The search covers 12 crystals that contain caesium and looks for a minimum direct gap of 1.688 eV ± 0.200 eV. Each candidate gets its own r2SCAN+D3(BJ) calculation in GPAW. The table lists the volume per atom of every candidate, taken from earlier calculations.

| candidate | structure | volume per atom (Å³) |
|---|---|---|
| CsCl | rock salt | 41.794 |
| CsPbCl3 | cubic perovskite | 35.695 |
| CsLiS | P4/nmm | 25.501 |
| Cs2S | rutile | 53.835 |
| CsNaF2 | P4/mmm | 21.826 |
| CsPbIF2 | P4/mmm | 31.850 |
| CsBe2BO3F2 | R32 | 13.375 |
| CsPbICl2 | P4/mmm | 40.596 |
| CsAgF2 | P4/mmm | 20.965 |
| CsPbI3 | cubic perovskite | 49.696 |
| CsKS | P4/nmm | 35.087 |
| CsNaS | P4/nmm | 29.592 |

Among crystals that contain caesium, earlier results show that a larger volume per atom mostly goes with a smaller minimum direct gap. This guides the choice.

1. The first calculation treats CsAgF2 and yields 2.433 eV.
2. That is too high, so the next candidate has a larger volume per atom: CsNaS, at 29.592 Å³. It gives 3.158 eV.
3. For CsNaS, the value moves the wrong way. The volume per atom alone does not settle the outcome. Since the value is too high, we choose CsPbICl2, whose volume per atom is larger at 40.596 Å³. Its result is 1.763 eV.

This is the crystal sought. The search takes three runs in all.